Search over biaxial strain in the (001) plane for a target volume per atom in HfTiSiC (Pmn2_1)

This search looks for the biaxial strain in the (001) plane at which HfTiSiC (Pmn2_1) has a volume per atom of 13.461 Å³, within 0.060 Å³. Each run uses PBEsol in VASP 6.6.1. Runs are available only at -2.4, -1.2, 0, +1.2 and +2.4 %.

At -2.4 %, the first run gives 12.881 Å³.

So far the result is too low. Because stretching a crystal usually gives it more volume, the search moved to 0 %. That run gave 13.460 Å³.

This is within the tolerance of the target, so the search stops.